This search looks for the biaxial strain in the (0001) plane that brings the effective electron mass of ZrTiPb2O6 (R3m) to 1.060 mₑ, to within 0.010 mₑ, using LDA in CP2K. Because runs can only be performed at -1.6, -0.8, 0 and +0.8 %, the question comes down to choosing among these settings.

To begin with, a run at 0 % gives 1.198 mₑ. The result lies above the target. To find out which way to go, a second run is made at -0.8 %, and it gives 1.126 mₑ. A linear estimate from the last two runs points to roughly -1.53 %, so the next run uses the nearest available setting, -1.6 %, and yields 1.062 mₑ. With that, the target of 1.060 mₑ is met within the tolerance, and three runs turned out to be enough.